The volume per atom of WSiGe (I4mm) should reach 14.25 Å³ within 0.07 Å³. The biaxial strain in the (001) plane is varied to find the point. Method: PBE, program: VASP 6.6.1. The available settings are -3, -1.5, 0, +1.5 and +3 %. No others can be run.

At 0 %, the first calculation gives 14.53 Å³. Current value: too high. Since stretching a crystal usually gives it more volume, the search moves toward −3 %. The run at −3 % gives 13.89 Å³. A straight line through the last two runs reaches the target at about −1.3 %. The nearest available setting is −1.5 %. It gives 14.20 Å³. This is within the tolerance. The search ends here.

All runs are listed below in the order they were made.

| strain (%) | volume per atom (Å³) |
|---|---|
| 0 | 14.53 |
| −3 | 13.89 |
| −1.5 | 14.20 |